To find the biaxial strain in the (001) plane that brings the mean nearest-neighbour distance of Nb3Si (Pm-3n) to 2.6385 Å, within a tolerance of 0.0020 Å, a sequence of PET-OMat-S calculations was run with UPET. In practice this question can only be addressed at -2.25, -1.5, -0.75 and 0 %, since these are the only settings at which runs are possible.

The opening run is made at -0.75 % and returns 2.6237 Å. The result so far was too low, and since stretching a crystal usually moves its atoms apart, the next run used 0 %, which gave 2.6392 Å. As this result falls within the tolerance around the target of 2.6385 Å, the search stopped at this point.